The question is which biaxial strain in its plane brings the film height of BiSbS3 (single layer) to 6.1 Å, within 0.1 Å. Calculations with PBE in VASP answer it. Runs are possible only at 0, +1.5, +3 and +6 %.

Run one is at 0 %. It gives 6.6 Å. The first setting lay at the edge of the range. The resulting value was too high. The search could only continue in one direction. It continued with +3 %. The value there is 6.4 Å. A straight line through the last two results points to roughly +7.5 %. The next run uses +6 %, the nearest setting. It yields 6.1 Å. The result lies within the tolerance. No further runs are needed.